At what strain along [010] under uniaxial stress does SiGe2SnO8 (Cmmm) have a band gap of 2.590 eV, within 0.007 eV? r2SCAN runs in VASP 6.6.1 are used to find out. At -1.6, -0.8, 0, +0.8 and +1.6 % a run is possible, and at no other setting.

At +1.6 %, the first result is 2.550 eV. Run one took an extreme setting and fell short. Settings on one side are all that is left. Trying 0 % gives 2.624 eV. The last two results, joined by a straight line, point to about +0.74 %. At +0.8 %, the closest setting, the value is 2.587 eV. This lies within the tolerance. Done in three runs.